### Pressure needed for a given volume per atom in ZrP (rock salt)

The question here is at which pressure the volume per atom of ZrP (rock salt) reaches 17.60 Å³, within 0.04 Å³. It is answered with PET-OMAD-S calculations in UPET. Calculations for this entry are available only at 0, 2.5, 5 and 7.5 GPa.

The search begins at 0 GPa, where the result is 17.92 Å³.

The value so far is too high, and since pressure lowers the volume per atom, the next setting to try is 5 GPa, which gives 17.32 Å³.

A linear estimate from the last two results puts the target near 2.7 GPa, so the next run is at 2.5 GPa, the closest setting available, and gives 17.61 Å³.

The result lies within the allowed deviation from the target, so the search ends after three runs.